The pressure required for a given mean nearest-neighbour distance of Cs2NaInI6 (P4/mmm)

The mean nearest-neighbour distance of Cs2NaInI6 (P4/mmm) depends on the pressure. The setting at which it reaches 3.0715 Å, within 0.0030 Å, is located here by calculations with PBEsol in VASP 6.6.1. It should be understood that results can be obtained solely at 0, 0.5, 1 and 1.5 GPa.

At 0 GPa, the starting point, the result is 3.1308 Å. The next run uses 0.5 GPa and gives 3.1096 Å. This setting was chosen because the value so far was too high, and pressure usually brings the atoms closer together. A straight line through the last two runs reaches the target at about 1.40 GPa. The nearest available setting is 1.5 GPa, which gives 3.0731 Å. This value lies within the tolerance, so no further runs are needed.